# Screening crystals with the rock-salt structure for a target lattice parameter a

I want to find, among 10 crystals with the rock-salt structure, one with a lattice parameter a of 4.535 Å, within 0.070 Å. I compute the candidates one after another with BLYP+D4 in GPAW 26.7.0. The mean atomic mass is already known for each candidate:

```json
[
  {"candidate": "InTe", "mean atomic mass (u)": 121.2},
  {"candidate": "SnSe", "mean atomic mass (u)": 98.8},
  {"candidate": "TiTe", "mean atomic mass (u)": 87.7},
  {"candidate": "SnAs", "mean atomic mass (u)": 96.8},
  {"candidate": "GaN", "mean atomic mass (u)": 41.9},
  {"candidate": "ZrC", "mean atomic mass (u)": 51.6},
  {"candidate": "PbS", "mean atomic mass (u)": 119.6},
  {"candidate": "MnS", "mean atomic mass (u)": 43.5},
  {"candidate": "SrO", "mean atomic mass (u)": 51.8},
  {"candidate": "BaS", "mean atomic mass (u)": 84.7}
]
```

In earlier results for crystals with the rock-salt structure, the ones with a higher mean atomic mass have mostly shown a larger lattice parameter a. This guides which candidate I try next.

I start with SnSe. Its lattice parameter a comes out as 6.192 Å. Too high. The next candidate has a lower mean atomic mass: MnS (43.5 u). The result is 4.967 Å. The last value is too high. I continue with GaN, whose mean atomic mass of 41.9 u is lower, and get 4.238 Å. After three runs I end the search here. By the results so far and the rule I followed, the mean atomic mass of the wanted crystal should lie between 41.9 u and 43.5 u. None of the remaining candidates has a value in that range. The nearest I came was 4.238 Å, for GaN.